**Screening crystals that contain zinc for a wanted formation energy**

Target: a formation energy of -0.5734 eV/atom, within 0.0500 eV/atom, for one of 9 crystals that contain zinc. Calculations are done one at a time with LDA in SIESTA. The table below gives the mean nearest-neighbour distance of the candidates as found in earlier calculations.

```
candidate            structure  mean nearest-neighbour distance (Å)
TiZn2              cubic Laves                                 2.59
ZnSeO3                    Pnma                                 1.86
Ca4Mg7Zn                  Amm2                                 3.08
MgZnAu6                 P4/mmm                                 2.82
ZnNi2O4                 spinel                                 1.92
ZnAgF3        cubic perovskite                                 2.12
CsZn4Bi2As              P4/mmm                                 2.80
Zn2Cd3Hg3Se8              Cmm2                                 2.51
Zn5Se4S                    R3m                                 2.39
```

Earlier results for crystals that contain zinc show that those with a larger mean nearest-neighbour distance mostly have a higher formation energy. This guides the choice. For ZnSeO3, taken first, the formation energy is -1.3347 eV/atom. To bring the value up, Zn5Se4S is chosen (mean nearest-neighbour distance 2.39 Å, larger). Result: -0.6290 eV/atom. By a straight-line estimate the target lies at a mean nearest-neighbour distance of about 2.43 Å. Next is Zn2Cd3Hg3Se8 (2.51 Å), the closest left: -0.4129 eV/atom. Stopping here. Between 2.39 Å and 2.51 Å is where the mean nearest-neighbour distance of the wanted crystal should be, judging by the results and the search rule, yet every remaining candidate falls outside that range. Zn5Se4S came closest, with -0.6290 eV/atom. The target was -0.5734 eV/atom.